Searching crystals of three elements for a given maximum zone-centre phonon frequency without LO shift

Here 11 crystals of three elements are searched for a maximum zone-centre phonon frequency without LO shift of 531 cm⁻¹, within 40 cm⁻¹. SevenNet-0 runs in SevenNet 0.13.0 take them one after another. For all candidates, the mean atomic mass is available beforehand:

| candidate | mean atomic mass (u) |
|---|---|
| Nb6GePb (P-6m2) | 105 |
| TaVSi4 (C2/m) | 57 |
| Si3CO8 (C2) | 19 |
| CrMoB2 (I4_1md) | 42 |
| ZrTaSi4 (Amm2) | 64 |
| SnPb6Te7 (R-3) | 161 |
| Zn2Al2O5 (P6_3/mmc) | 29 |
| Ni3Si5Sb (P3m1) | 49 |
| AlInAu (half-Heusler) | 113 |
| CoPdPt (P3m1) | 120 |
| SiCO4 (P2_1) | 17 |

Among crystals of three elements, those with a higher mean atomic mass mostly have a lower maximum zone-centre phonon frequency without LO shift, according to earlier results. The choice follows that.

A first run on Ni3Si5Sb returns a maximum zone-centre phonon frequency without LO shift of 371 cm⁻¹. The last result is below the target, so the search moves to a lower mean atomic mass. Zn2Al2O5, with 29 u, gives 692 cm⁻¹. Linear estimate from the last two results: a mean atomic mass near 39 u. Of the remaining candidates, CrMoB2, at 42 u, comes nearest. Result: 646 cm⁻¹. In total, three runs were made. Following the rule that guided the search, the results point to a mean atomic mass between 42 u and 49 u. No untried candidate has a mean atomic mass there. The closest one was CrMoB2, at 646 cm⁻¹. This ends the search without a match.